At which share of Sr replaced by Pb does the bulk modulus of SrTe (rock salt) reach 39.87 GPa, within 1.00 GPa? PBEsol calculations in Quantum ESPRESSO are used to find out. The accessible settings are limited to 0, 25, 75 and 100 %.

The first run, at 100 %, gives 45.26 GPa. Too high a value from the first run, made at the outermost setting, leaves one side to search. Running 75 % next yields 42.74 GPa. A straight line through the last two results puts the target near 47 %. We run the nearest available setting, 25 %, and get 37.26 GPa. Between the neighbouring settings 25 % and 75 %, the result crosses 39.87 GPa, but neither setting lands within the tolerance. The nearest result is 37.26 GPa, at 25 %. Interpolating linearly between the two gives about 49 % for the target.

The table gives every run in the order of execution.

```
share replaced (%)	bulk modulus (GPa)
100	45.26
75	42.74
25	37.26
```